The aim is to find the biaxial strain in the (010) plane at which ZrSnO4 (Cmmm) has a minimum direct gap of 4.336 eV to within 0.020 eV. Each run is an HSE06 calculation in VASP. All structures were taken from an earlier relaxation with PBEsol. The accessible settings are limited to -3, -2, -1 and 0 %.

At -1 %, the first calculation yields 4.034 eV. The value is too low, but a single point gives no direction. At 0 % the result is 3.869 eV.

A linear estimate from the last two points gives about -2.8 %. The closest setting available, -3 %, gives 4.334 eV. This is within the tolerance, so the search ends after three runs.